Below, the biaxial strain in the (010) plane is varied for AgHgAsS3 (Cc) until its density lies within 0.01 g/cm³ of 5.43 g/cm³. The calculations were done in SevenNet 0.13.0 with SevenNet-0. Keep in mind that runs exist for -1.6, -0.8, 0, +0.8 and +1.6 % only.

The first run, at -1.6 %, gives 5.63 g/cm³. The value so far is too high. Since stretching a crystal usually lowers its density, the next run moves to -0.8 %, which gives 5.58 g/cm³. From a linear estimate based on the last two runs, the target should lie at about +1.60 %. Running at +1.6 %, the closest available setting, gives 5.43 g/cm³. The result lies within the tolerance, and no further runs are needed.

The table below lists every run described above, in the order in which it was made.

```json
[
  {"strain (%)": -1.6, "density (g/cm³)": 5.63},
  {"strain (%)": -0.8, "density (g/cm³)": 5.58},
  {"strain (%)": 1.6, "density (g/cm³)": 5.43}
]
```